Which of 14 crystals that contain tungsten has a formation energy of 0.254 eV/atom, within 0.020 eV/atom? We calculate the formation energy one candidate at a time with PBE in GPAW.

The table below gives the mean nearest-neighbour distance of each candidate, taken from earlier calculations.

```
candidate          mean nearest-neighbour distance (Å)
CsW2S6 (Fd-3m)                                    2.55
RhW (P4/mmm)                                      2.76
TiAl4W (F222)                                     2.69
W2MoSi6 (Fmmm)                                    2.61
AgIrW2 (Pmm2)                                     2.78
WSiGe (Amm2)                                      2.64
WSiGe (C2/m)                                      2.63
AlOs2W (Heusler)                                  2.67
TaW2Mo3C6 (P3m1)                                  2.20
WSnSe5 (I4mm)                                     2.47
NbCrW3N5 (P3m1)                                   2.16
TiWC (Pna2_1)                                     2.11
Nb3Co12W (P4/mmm)                                 2.54
WMoTeO9 (P3m1)                                    1.90
```

The choice of candidates was guided by earlier results for crystals that contain tungsten, in which a larger mean nearest-neighbour distance mostly came with a higher formation energy. We begin with TiAl4W, which gives −0.112 eV/atom. Since the result lies below the target, we turn to a crystal with a larger mean nearest-neighbour distance, namely AgIrW2 (2.78 Å), which yields 0.243 eV/atom. That places it within the tolerance, and the search concludes after two runs.